The aim of this search is a minimum direct gap of 2.329 eV within 0.200 eV among 11 crystals of space group I4/mcm. The minimum direct gap of each candidate was calculated individually with r2SCAN in VASP.

Each candidate's formation energy was already available from earlier calculations. I list them here.

```
candidate,formation energy (eV/atom)
BaZrO3,-3.65
CdPbS2,-0.58
CaZrO3,-3.58
SrZrO3,-3.64
SrTiO3,-3.48
InTlTe2,-0.49
GaTlTe2,-0.46
CdTiO3,-2.50
InTlSe2,-0.67
K3SeO4F,-1.88
AlGaS2,-0.83
```

I picked the next candidate using a trend seen in earlier results for crystals of space group I4/mcm, where those with a higher formation energy mostly have a smaller minimum direct gap.

Starting with CdPbS2, I obtain 0.374 eV.

To raise the result, I turned to CdTiO3, which has a lower formation energy of -2.50 eV/atom. Its result is 2.341 eV.

This crystal is therefore the one I was looking for.